To find a band gap of 7.2 eV within 0.2 eV among 8 crystals that contain chlorine, candidates are calculated one at a time with PBE0@PBE in GPAW. Before the calculations, each structure was relaxed with r2SCAN. Known values of mean atomic mass for the candidates are given below.

| candidate | structure | mean atomic mass (u) |
|---|---|---|
| Cs2RbBiCl6 | Fm-3m | 77 |
| Tl2SnCl6 | Fm-3m | 82 |
| Ca6P3Br2Cl | P31m | 44 |
| CsAuCl3 | I4/mmm | 87 |
| Cs3Mg3Br7Cl2 | C2/m | 73 |
| NaCl | rock salt | 29 |
| Ca6Bi3Br2Cl | P31m | 89 |
| Cs3Mg3Br5Cl4 | P-1 | 68 |

Earlier results for crystals that contain chlorine show that those with a higher mean atomic mass mostly have a smaller band gap, which guides the choice.

Cs3Mg3Br5Cl4 comes first and gives 6.1 eV. Being too low, the result calls for a lower mean atomic mass. Ca6P3Br2Cl, with 44 u, gives 3.5 eV. Contrary to the rule of thumb, the result moved away from the target with Ca6P3Br2Cl. Factors other than the mean atomic mass play a role, and we go on. Since the result is too low, we turn to a lower mean atomic mass and take NaCl (29 u). It gives 7.3 eV. The search therefore ends here, with this crystal as the one sought.